At which biaxial strain in the (0001) plane does the strain normal to the plane of GaS (P6_3/mmc) reach -0.451 %, within 0.060 %? This is determined here through PET-OMat-S+D3(BJ) calculations in UPET 0.3.1. The runs were restricted to -1.6, -0.8, +0.8 and +1.6 %, and no other settings can be evaluated.

The first run, at +0.8 %, gives -0.192 %.

At this stage the result is too high. It is known that a crystal that is stretched in a plane usually gets thinner across it. The search therefore moves to +1.6 %, where the value is -0.410 %. This meets the target within the tolerance. The search concludes after two runs.